### Finding the right biaxial strain in the (11-20) plane for the volume per atom of SiC (wurtzite)

In this part we want to find the biaxial strain in the (11-20) plane at which the volume per atom of SiC (wurtzite) reaches 10.79 Å³, within 0.03 Å³. To answer this we ran calculations with MACE-MPA-0 in MACE. Only the settings -2, -1, 0, +1 and +2 % were possible for the runs.

At 0 %, the result is 10.62 Å³.

So far the value is too low. We know that stretching a crystal usually gives it more volume, so the next step was +2 %, which gave 10.97 Å³.

Following a straight line through the two latest points, the target should be at roughly +1.0 %. At +1 %, the closest setting available, we get 10.79 Å³.

This meets the target of 10.79 Å³ within the tolerance, which ends the search.